Calculations with PET-OMAD-S, carried out in UPET, are used to find the biaxial strain in the (110) plane that brings the mean nearest-neighbour distance of BaSnO3 (cubic perovskite) to 2.233 Å, within 0.002 Å. Of all possible settings, only -2.4, -1.2, 0, +1.2 and +2.4 % are covered by calculations.

At +2.4 %, the starting point, the result is 2.242 Å. Given that stretching a crystal usually moves its atoms apart, and that the present result is too high, the search continues with +1.2 %. The value there is 2.238 Å. On a straight line through the previous two results the target falls at about -0.3 %. Running at 0 %, the nearest setting, gives 2.234 Å. That result meets the target of 2.233 Å within the tolerance, so no further runs are needed.